At which pressure does the lattice parameter a of GeSn (zinc blende) come to 6.10 Å, within 0.01 Å? To answer this, PET-OMat-S calculations are run in UPET at several settings. Runs are available only at the following settings: 0, 1.5, 3, 4.5 and 6 GPa.

The first run, at 0 GPa, gives 6.21 Å.

So far the value is too high. It is known that pressure usually shortens the lattice parameters, and this points to 3 GPa as the next setting. The run there returns 6.10 Å. This result is within the tolerance, so the search ends here.